At which strain along [110] under uniaxial stress does the transverse strain of KHF2 (I4/mcm) come to 0.181 %, within 0.030 %? This is determined here by calculations with PBEsol, carried out in VASP. Runs can be performed at -1.5, -0.75, +0.75 and +1.5 %, and at no settings in between.

We start at -1.5 %, where the calculation yields 0.346 %. At this point the result is too high. It is known that a crystal that is stretched in one direction usually shrinks across it. This points the search toward -0.75 %, where the value is 0.170 %. The value of 0.170 % at -0.75 % satisfies the target of 0.181 %, and the search is complete after two runs. If one interpolates between the runs, 0.181 % is obtained exactly at approximately -0.797 %.